Films that contain aluminium: looking for a suitable electron affinity

The question was which of 10 films that contain aluminium has an electron affinity of 1.779 eV, to within 0.070 eV. I calculated the electron affinity for one candidate at a time with PBEsol in GPAW 26.7.0.

Here are the band gaps of the candidates, as known from previous calculations:

| candidate | crystal structure | film | band gap (eV) |
|---|---|---|---|
| Al3Sb2P(100) | Cmc2_1 | 12.5 Å | 1.2 |
| AlGa2BAs4(11-20) | P3m1 | 7.7 Å | 1.1 |
| ScAlN2(010) | Pmmn | 6.5 Å | 1.1 |
| Al2BiAs(11-20) | P3m1 | 6.4 Å | 0.2 |
| AlIn2N3(010) | Imm2 | 5.1 Å | 0.2 |
| Al3BiSbAs(11-20) | P3m1 | 4.3 Å | 1.4 |
| Al2SbP(11-20) | P3m1 | 4.1 Å | 1.7 |
| Al2O3(0001) | – | 11 Å, Al at the surface | 4.9 |
| AlB2N3(010) | Cc | 12.1 Å | 2.5 |
| Al3AsP2(11-20) | P3m1 | 5.9 Å | 0.3 |

Past results for films that contain aluminium show the band gap and electron affinity moving in opposite directions for the most part, with a larger band gap generally meaning a smaller electron affinity. That shaped the order of the search.

The search began with AlGa2BAs4(11-20), giving 4.050 eV. That is too high, so the next candidate had a larger band gap: AlB2N3(010), at 2.5 eV. It gave 2.896 eV. Since the result is above the target, I picked Al2O3(0001), whose band gap is larger, at 4.9 eV. It came out at 1.743 eV. So this is the crystal in question, and the search ended after three runs.